## Search over share of Mn replaced by Fe for a target lattice parameter b of LiMnAsO4 (Pnma)

The target is a lattice parameter b of 6.151 Å for LiMnAsO4 (Pnma), with a tolerance of 0.005 Å. The setting varied is share of Mn replaced by Fe, and each point is calculated with PBE in the unnamed plane-wave code. The accessible settings are limited to 0, 25, 50, 75 and 100 %.

The first run, at 75 %, gives 6.137 Å. The value is below the target. To see the direction of change, the next run is at 25 %, which gives 6.189 Å. A straight line through the last two results puts the target near 62 %. We run the nearest available setting, 50 %, and get 6.164 Å. Neither 50 % nor 75 % gives a result within the tolerance, although the target of 6.151 Å lies between them and no setting exists in between. The best is 50 %, with 6.164 Å. A straight line through both results meets the target at roughly 62 %.